This example searches 12 films that contain oxygen for an electron affinity of 3.96 eV, within 0.10 eV. Using CP2K with PBEsol, we calculate the candidates one by one. Before these calculations, the structures had been relaxed with another method, PBE.

Earlier calculations already give the band gap of each candidate, as listed in the table below.

```
candidate	crystal structure	film	band gap (eV)
HfTiO4(100)	C2/m	15.4 Å	2.23
RbBiO2(001)	C2/c	7.6 Å	1.94
MgWO4(010)	P2/c	17.3 Å	3.39
SiGeO4(010)	Cc	8.9 Å	1.26
LaLuO3(11-20)	P3m1	5.6 Å	2.62
HfGeO4(010)	Cmmm	6.7 Å	1.85
AgIO4(110)	I-42m	14.7 Å	0.35
AgBiO2(110)	Pmc2_1	10.6 Å	1.47
MgSn2O3(010)	P2_1/m	6.0 Å	1.45
MgTi2O5(001)	Cmcm	5.1 Å	2.69
YAlO3(11-20)	R-3c	5.3 Å	3.90
Cu2O(111)	Pn-3m	7.5 Å	0.49
```

For films that contain oxygen, a larger band gap has mostly gone together with a smaller electron affinity in earlier results. We use this to decide which candidate to try.

First we calculate LaLuO3(11-20) and obtain 1.38 eV. That is too low, so the next candidate should have a smaller band gap: Cu2O(111), at 0.49 eV. It gives 4.59 eV. A linear estimate from the two most recent results suggests a band gap of roughly 0.91 eV. The closest candidate left is SiGeO4(010), at 1.26 eV, which yields 5.65 eV. The result for SiGeO4(010) moved away from the target, against the rule of thumb. So the band gap is not all that counts. The search continues. With the result too high, the next pick was HfTiO4(100), whose band gap was larger at 2.23 eV. It gave 3.91 eV. With this result the search ends: this crystal is the one that was looked for.